To identify a crystal with a minimum optical phonon frequency of 194.34 cm⁻¹ (tolerance 7.00 cm⁻¹) among 14 crystals of space group Pm-3m, r2SCAN calculations were run in the unnamed code for one candidate at a time.

The following table gives the mean atomic mass of each candidate, which was available beforehand.

```
candidate  mean atomic mass (u)
Sc3TiN4                      30
Sc4Se3S                      56
SrCd3O4                      61
Sc3HfN4                      46
La4Se3S                     103
Sc3InB                       52
ScAl3N4                      23
Lu3PbS4                     108
Sc3InN4                      38
Ti3InN4                      39
HfIn3N4                      72
Ti3NbN4                      37
Sc3ZrN4                      35
Y4Bi3Sb                     138
```

Candidates were selected using the trend found earlier for crystals of space group Pm-3m: a higher mean atomic mass mostly came with a lower minimum optical phonon frequency. The search began with Ti3InN4, which gave 143.87 cm⁻¹. Since the value fell short of the target, the next candidate had a lower mean atomic mass. This was ScAl3N4 (23 u), which gave 260.83 cm⁻¹. According to a linear estimate, the target corresponded to a mean atomic mass of about 32 u. The next candidate was Sc3TiN4 (30 u), which gave 224.55 cm⁻¹. The value was above the target. A crystal with a higher mean atomic mass, Ti3NbN4 at 37 u, was calculated next and yielded 194.86 cm⁻¹. With this result, the crystal that was looked for had been found.